Protocol: the biaxial strain in the (11-20) plane needed for a target volume per atom of MgZn3O4 (P3m1)

The question is at which biaxial strain in the (11-20) plane the volume per atom of MgZn3O4 (P3m1) reaches 11.611 Å³, within 0.020 Å³. I answer it with PBEsol calculations in VASP. The protocol allows runs at -3.6, -2.4, -1.2 and 0 % and at no other settings.

The first run, at 0 %, gives 11.860 Å³.

The result so far is too high. Since stretching a crystal usually gives it more volume, I move to −2.4 %, which gives 11.616 Å³. This is close enough to 11.611 Å³, so no further run is needed.